Our goal is a lattice parameter a of 3.220 Å for AlInO3 (P6_3/mmc), within 0.001 Å, and the setting we can change is the pressure. We find it by running LDA calculations in CP2K 2026.2. To answer this, we work with a short list of settings: 0, 1.5, 3 and 4.5 GPa. No other settings can be used for the runs.

As a starting point we choose 4.5 GPa, and the calculation gives 3.213 Å. At this point the result is too low. Here a basic fact helps us: pressure usually shortens the lattice parameters. Following it, we choose 1.5 GPa for the next run and obtain 3.228 Å. A straight line through the last two runs reaches the target at about 3.1 GPa. The nearest setting available is 3 GPa, and it gives 3.220 Å. So the answer is 3 GPa, where the value is 3.220 Å. We reached the target of 3.220 Å in three runs.

Here is a summary of each run in this example, in the same order as they were carried out.

| pressure (GPa) | a (Å) |
|---|---|
| 4.5 | 3.213 |
| 1.5 | 3.228 |
| 3 | 3.220 |